## Finding a target longitudinal speed of sound among crystals of two elements

Goal: among 11 crystals of two elements, one with a longitudinal speed of sound of 5.9 km/s, within 0.2 km/s. I run WC in SIESTA on the candidates one after the other.

Known beforehand for all candidates: the mean atomic mass, as follows.

```
candidate    structure  mean atomic mass (u)
CoCu              R-3m                    61
RbH          rock salt                    43
ZnO          rock salt                    41
Li2S          P6_3/mmc                    15
FeSi         CsCl type                    42
AlGa2         fluorite                    55
GeSn             P-3m1                    96
SiSn       zinc blende                    73
ScS          rock salt                    39
AlSb              Pa-3                    74
GeSn         NiAs type                    96
```

Earlier results for crystals of two elements show that those with a higher mean atomic mass mostly have a lower longitudinal speed of sound. I use this to choose the next candidate.

Candidate 1 is Li2S. Result: 6.5 km/s.

The result is above the target, so I picked ZnO, with a higher mean atomic mass of 41 u. Result: 5.9 km/s.

That matches 5.9 km/s within tolerance, so I have my crystal.